The question addressed is at which biaxial strain in the (001) plane the mean nearest-neighbour distance of ZrHf2Si4SnO16 (Immm) comes to 1.8288 Å, within 0.0010 Å. It is answered with PET-MAD-S 1.6 calculations in UPET. Runs are restricted to -3.6, -2.4, -1.2 and 0 %.

The first run, at 0 %, gives 1.8387 Å. The value obtained so far is too high. Since stretching a crystal usually moves its atoms apart, -2.4 % was run next, and 1.8195 Å was obtained. A linear estimate from the last two runs places the target at about -1.2 %. The run is made at -1.2 %, the nearest available setting, and gives 1.8289 Å. This is within the tolerance, and the search ends after three runs.